**Finding the biaxial strain in the (001) plane at which CrCoNi2B4 (Pm) reaches a target density**

Using PBE in VASP, we search for the biaxial strain in the (001) plane at which the density of CrCoNi2B4 (Pm) equals 6.87 g/cm³ within 0.01 g/cm³. In this exercise, calculations are limited to -1.5, -0.75, 0, +0.75 and +1.5 %.

At −1.5 %, the first calculation gives 7.04 g/cm³.

The current value is too high. We know that stretching a crystal usually lowers its density. That points to 0 % as the next setting, and it gives 6.96 g/cm³.

Fitting a straight line through the last two runs gives about +1.69 % for the target. The next run is therefore at +1.5 %, the nearest available setting, and gives 6.87 g/cm³.

The result is within the tolerance, and the search is finished after three runs.